Finding the biaxial strain in the (111) plane for a target minimum direct gap in Ge3N4 (I-43d)

At which biaxial strain in the (111) plane does the minimum direct gap of Ge3N4 (I-43d) come to 4.317 eV, within 0.030 eV? This is answered with calculations in GPAW, using PBE0@PBE. The structures used here were not relaxed with the same method. Their relaxation had been done with PBEsol. The only settings that can be computed are -1.5, -0.75, 0, +0.75 and +1.5 %.

The search starts at 0 %. The result is 4.108 eV. This is too low. With one run, the right direction is unknown. The second run uses -1.5 %. Its result is 4.303 eV. This is within the tolerance of the target. The search stops here.